The minimum direct gap is to be calculated with G0W0@PBE in VASP, one crystal at a time, until one of 8 crystals that contain gallium is found with a value of 2.9 eV, within 0.1 eV. Before these calculations, the crystal structures had been relaxed with r2SCAN+rVV10.

For every candidate, the mean atomic mass is known in advance:

```
candidate,structure,mean atomic mass (u)
Ga2SeS,P-6m2,62.62
GaBN2,P-6m2,27.14
GaBN2,P3m1,27.14
GaBN2,Pmm2,27.14
GaBN2,Aem2,27.14
GaBN2,P-62m,27.14
GaN,P6_3/mmc,41.87
GaBAsP,R3m,46.61
```

A guide for the search comes from earlier results for crystals that contain gallium. Within this group, a higher mean atomic mass mostly goes with a smaller minimum direct gap.

The first run is for GaBN2 (Pmm2) and gives 3.7 eV. Because the last result exceeds the target, GaN is taken next for its higher mean atomic mass of 41.87 u. Its result is 2.9 eV. The result matches the target of 2.9 eV within the tolerance, and this crystal is the one sought. The search ends after two runs.